Matching the density of states near the Fermi level of TaVN2 (P-6m2) to a target through the thickness of a film with (11-20) faces

Question: which thickness of a film with (11-20) faces gives TaVN2 (P-6m2) a density of states near the Fermi level of 0.67 states/eV per atom, to within 0.01 states/eV per atom? Runs with VASP 6.6.1 at the PBEsol level settle it. We can run at 4.3, 5.7, 7.1 and 8.5 Å and at no other setting.

First result: 0.53 states/eV per atom, at 5.7 Å. That is too low, and one run does not show which way to go, so a second run follows at 8.5 Å. It gives 0.39 states/eV per atom.

The last step went the wrong way, so the next run is at 4.3 Å, on the other side. It gives 0.67 states/eV per atom. The result is within tolerance, which ends the search after three runs.